The aim is to find the biaxial strain in the (0001) plane at which the mean nearest-neighbour distance of GaInN2 (R3m) equals 1.9902 Å to within 0.0020 Å. Calculations were performed with PET-MAD-S 1.6 in UPET. The computed settings are restricted to -3.6, -2.4, -1.2 and 0 %.

At 0 %, the first calculation yields 1.9953 Å.

The result is too high. The side of the next step is fixed by the fact that stretching a crystal usually moves its atoms apart, and the run at -2.4 % gave 1.9781 Å.

Drawing a straight line through the last two points places the target at about -0.7 %. The run at -1.2 %, the nearest available setting, gives 1.9867 Å.

Neither -1.2 % nor 0 %, which are neighbouring settings, gives a result within the tolerance of the target, although the target of 1.9902 Å lies between their results. The closer of the two is -1.2 %, at 1.9867 Å. The target would be reached at about -0.7 % on a straight line between them.